The search covers 14 crystals of space group I-43m for a maximum atomic spin moment of 4.28 μB ± 0.20 μB. Each candidate is calculated separately with PBE+U in VASP.

Earlier calculations give the volume per atom for each candidate:

| candidate | volume per atom (Å³) |
|---|---|
| Cr4Cd3O6F6 | 18.29 |
| Eu3In4Ir4 | 25.01 |
| Mn4Co3O6F6 | 14.06 |
| Eu3Ir4Pb4 | 26.15 |
| Eu3Ir4Sn4 | 24.56 |
| Mn3Al4O6F6 | 15.64 |
| Sr4TiCr6O16 | 18.91 |
| Mn4Zn3O6F6 | 14.54 |
| Gd6Ir6As17 | 21.01 |
| Gd3Pt4Ge4 | 21.13 |
| Eu4LuHg24 | 26.96 |
| Cr6Cd4O13 | 16.37 |
| K3CrO3 | 22.50 |
| Eu3Ir4Ge4 | 21.12 |

For crystals of space group I-43m, earlier results link a larger volume per atom to a larger maximum atomic spin moment in most cases. This trend guides which candidate comes next. The search starts with Gd3Pt4Ge4: maximum atomic spin moment is 6.97 μB. Mn4Zn3O6F6 follows, chosen for its smaller volume per atom of 14.54 Å³. Result: 4.21 μB. The result lies within the tolerance, so the search stops at this crystal.